This brief searches 10 crystals that contain magnesium for an elastic constant C11 of 147 GPa within 3 GPa. Candidates are calculated one by one with PET-OMAD-S in UPET. Earlier calculations give the following mean nearest-neighbour distance for each candidate.

```
candidate      structure  mean nearest-neighbour distance (Å)
La6MgAl           P4/mmm                               3.4472
MgCN2               R-3m                               1.4708
MgZn2CdS4          I-42m                               2.3709
SrMgSe2           P4/mmm                               2.9491
MgZnSn      half-Heusler                               2.7462
MgCd2Te2S          I-4m2                               2.6677
Mg2HgTe2Se         I-4m2                               2.6977
MgZn2Te3           I-4m2                               2.6626
MgHgS2            P4/mmm                               2.6660
Mg6AsP3             R-3m                               2.5898
```

Among crystals that contain magnesium, a larger mean nearest-neighbour distance has mostly gone with a lower elastic constant C11 in earlier results. The choice follows this.

1. The first candidate is MgHgS2, with an elastic constant C11 of 125 GPa.
2. As the value is below the target, MgZn2CdS4 is chosen next for its smaller mean nearest-neighbour distance of 2.3709 Å. It yields 83 GPa.
3. MgZn2CdS4 runs against the expected trend and moves away from the target. Other factors besides the mean nearest-neighbour distance play a part. The search continues. As the value is below the target, MgCN2 is chosen next for its smaller mean nearest-neighbour distance of 1.4708 Å. It yields 146 GPa.

This crystal is the one sought, and the search ends.